## Finding the biaxial strain in the (010) plane that gives Sn4AsClF4 (Cm) the wanted volume per atom

Calculations with rev-vdW-DF2 in VASP were used to determine the biaxial strain in the (010) plane for which Sn4AsClF4 (Cm) reaches a volume per atom of 21.829 Å³, within 0.050 Å³. The available runs are restricted to 0, +1, +2 and +3 %, and intermediate settings were not computed.

Starting at 0 %, we obtain 21.204 Å³.

Given that stretching a crystal usually gives it more volume, a value that is too low points toward +2 %, and the run there gave 21.832 Å³. This lies within the tolerance around the target of 21.829 Å³, so the search ends after two runs.